## Adjusting share of Bi replaced by As to reach a set Young's modulus in BaMg2Bi2 (P-3m1)

The aim was to find the share of Bi replaced by As at which the Young's modulus of BaMg2Bi2 (P-3m1) reached 56.51 GPa, within 1.00 GPa. Calculations with PBEsol in VASP were used to answer this. Only the settings 0, 25, 50, 75 and 100 % were available for the runs.

A first calculation was made at 100 %. The result was 84.76 GPa.

A value that was too high came from the first run, which had used the setting at the end of the range. The search therefore continued with 50 % on the only side left, and this run gave 68.15 GPa.

A straight line through the last two runs reached the target at about 15 %. The nearest setting available was 25 %, which gave 60.67 GPa.

The last two runs, joined by a straight line, pointed to about 11 %. At 0 %, the closest available setting, the result was 56.01 GPa.

This met the tolerance, and no further runs were needed. In total, four runs were made.